### Screening crystals of space group Immm for a crystal with a given maximum zone-centre phonon frequency without LO shift

The aim is to find which of 11 crystals of space group Immm has a maximum zone-centre phonon frequency without LO shift of 557.31 cm⁻¹ within 20.00 cm⁻¹. Calculations with PET-MAD-S 1.6 in UPET treat the candidates one after the other. We list the known mean atomic mass of the candidates below.

```json
[
  {"candidate": "Ba3Al2In2", "mean atomic mass (u)": 99.37},
  {"candidate": "Zr2NbCN2", "mean atomic mass (u)": 52.56},
  {"candidate": "Hf3CN2", "mean atomic mass (u)": 95.92},
  {"candidate": "SiGe2SnO8", "mean atomic mass (u)": 35.00},
  {"candidate": "HfNb4N5", "mean atomic mass (u)": 62.01},
  {"candidate": "ZrTi2N3", "mean atomic mass (u)": 38.16},
  {"candidate": "Hg2SnS3", "mean atomic mass (u)": 102.68},
  {"candidate": "ZnCd2F6", "mean atomic mass (u)": 44.91},
  {"candidate": "MgHg2TeSe2", "mean atomic mass (u)": 118.50},
  {"candidate": "ZrNb4N5", "mean atomic mass (u)": 53.29},
  {"candidate": "TiNb4N5", "mean atomic mass (u)": 48.95}
]
```

The choice of candidates follows a trend seen in earlier results for crystals of space group Immm. In these, a higher mean atomic mass usually comes with a lower maximum zone-centre phonon frequency without LO shift.

For ZnCd2F6, the first candidate, the calculation gives 418.64 cm⁻¹. Since the result is too low, the next candidate has a lower mean atomic mass. SiGe2SnO8 (35.00 u) gives 879.38 cm⁻¹. A linear estimate from the last two results places the target near a mean atomic mass of 41.93 u. The nearest remaining candidate, ZrTi2N3 with 38.16 u, yields 553.03 cm⁻¹. The value matches the target of 557.31 cm⁻¹ within the tolerance, so this crystal ends the search after three runs.